Adjusting biaxial strain in the (001) plane to reach a chosen band gap in Nb2O5 (C2/m)

The question was at which biaxial strain in the (001) plane the band gap of Nb2O5 (C2/m) came to 3.465 eV, within 0.010 eV. This was answered by HSE06 calculations in the unnamed plane-wave code. The runs were limited to -3.6, -2.4, -1.2 and 0 %. No other settings were possible.

The series began at -2.4 %, with a result of 3.365 eV. Too low. With only one point the direction was not known, so a second run followed at 0 %, giving 3.198 eV.

A linear estimate placed the target at about -3.8 %. The run was made at -3.6 % instead, as the nearest possible setting, and gave 3.470 eV. At -3.6 % the value was 3.470 eV, close enough to 3.465 eV. The search ended after three runs.